Which share of Zn replaced by Cd gives the wanted lattice parameter b for MgZn2O3 (Cm)

The lattice parameter b of MgZn2O3 (Cm) should come to 3.3759 Å, within 0.0080 Å. The question is which share of Zn replaced by Cd achieves this. Runs with PBEsol in VASP 6.6.1 are used to find out. Settings are fixed in advance. They are 0, 25, 50, 75 and 100 %, and runs are possible at these only.

The first run is at 25 %. It gives 3.3019 Å. The value is too low. With only one run, the right direction is unclear. The second run, at 0 %, gives 3.2605 Å.

The last two runs suggest, on a straight line, a setting of about 70 %. The nearest available one is 75 %. At 75 %, the value is 3.3995 Å. The target lies between the results at 25 % and 75 %. The next run is at 50 %, between them. It gives 3.3601 Å. The search ends without a match. The results for 50 % and 75 % bracket 3.3759 Å. No setting lies between them. Neither is close enough. The best is 50 %, which gives 3.3601 Å. A line through both results crosses the target near 60 %.